The search determines the pressure at which the lattice parameter a of ZrTiO4 (R-3m) reaches 3.46 Å to within 0.01 Å, using r2SCAN calculations in VASP 6.6.1. The computed data cover only the settings 0, 5, 10 and 20 GPa.

A first calculation at 0 GPa yields 3.53 Å.

It is known that pressure usually shortens the lattice parameters. As the value obtained so far is too high, 5 GPa is chosen next and yields 3.51 Å.

A linear estimate places the target at about 17.5 GPa. The run at the nearest setting, 20 GPa, yields 3.46 Å.

As this lies within the tolerance, no further runs are needed. The search took three runs.